## Which share of Se replaced by S gives the target lattice parameter b for TaNbW2Se8 (Pmm2)

Using VASP 6.6.1 with r2SCAN+D3(BJ), I looked for the share of Se replaced by S at which the lattice parameter b of TaNbW2Se8 (Pmm2) came to 12.362 Å, allowing a deviation of 0.030 Å. Runs were possible at 0, 25, 62.5, 87.5 and 100 % and at no other settings.

I started at 100 %, which gave 12.265 Å. The result from the first run, made at an end setting, was too low. Because no setting existed past that end, the search could only continue in one direction, and 62.5 % gave 12.555 Å. From a linear estimate based on the last two runs, the target lay at about 87 %. I used 87.5 %, the nearest setting available, and got 12.357 Å. With that run inside the tolerance, the search was complete after three runs.